For CsCl (rock salt), we ask which pressure gives a lattice parameter a of 6.595 Å, with a tolerance of 0.020 Å, and answer it with PBEsol runs in VASP. Runs can be performed at 0, 1.5, 3 and 6 GPa, but not at any intermediate setting.

Starting at 0 GPa, we obtain 6.901 Å. Given that pressure usually shortens the lattice parameters, we step from a result that is too high to 3 GPa. There we find 6.587 Å. That result meets the target of 6.595 Å within the tolerance, and we stop after two runs.